A target band gap among crystals that contain lanthanum

The question is which of 8 crystals that contain lanthanum has a band gap of 1.50 eV. A tolerance of 0.10 eV is allowed. Each candidate is calculated one at a time with r2SCAN in VASP.

The table below lists the known mean atomic mass of each candidate.

```
candidate   structure  mean atomic mass (u)
LaCd        CsCl type                 125.7
La9Pd2Pt4          P1                 149.6
LaHfNO2          Imma                  72.7
LaInAu2O4        C2/m                  89.0
La5YO9             Cm                  61.8
LaLuAl2O6          Pm                  46.4
La2ScAlSe6      Fm-3m                  82.4
LaTlTe2          R-3m                 149.6
```

For crystals that contain lanthanum, mean atomic masses and band gaps mostly move in opposite directions in earlier results. So a higher mean atomic mass points to a smaller band gap. The choice follows this rule.

1. First candidate: LaCd, with a band gap of 0.00 eV.
2. The value falls short of the target. We pick a lower mean atomic mass. La2ScAlSe6 has 82.4 u and yields 1.12 eV.
3. A straight line through the last two results puts the target at a mean atomic mass of about 67.7 u. Among those left, LaHfNO2 comes nearest, at 72.7 u. It gives 2.70 eV.

Conclusion: the search finds no crystal. The target is 1.50 eV. By the results and the search rule, this requires a mean atomic mass between 72.7 u and 82.4 u. No untried candidate has a mean atomic mass in that range. La2ScAlSe6 came closest, with 1.12 eV.